Finding the thickness of a film with (11-20) faces that gives YSi2 (P6/mmm) the wanted surface energy

For YSi2 (P6/mmm), the task is to tune the thickness of a film with (11-20) faces until the surface energy is 0.754 J/m² to within 0.007 J/m². The calculations were done with PBEsol in VASP 6.6.1. Runs are limited to 4.1, 6.1, 8.1 and 10.2 Å, and no other settings are available.

I started at 4.1 Å and got 1.087 J/m². That first value was too high, and because it came from the setting at the edge of the range, there's just one direction left to try. 6.1 Å came next and gave 0.829 J/m². The value moved towards the target without reaching it, so 8.1 Å, further along, is next. It comes out at 0.768 J/m². That was a step in the right direction but too small. At 10.2 Å, further on, the result is 0.750 J/m². This one is inside the tolerance, which ends the search.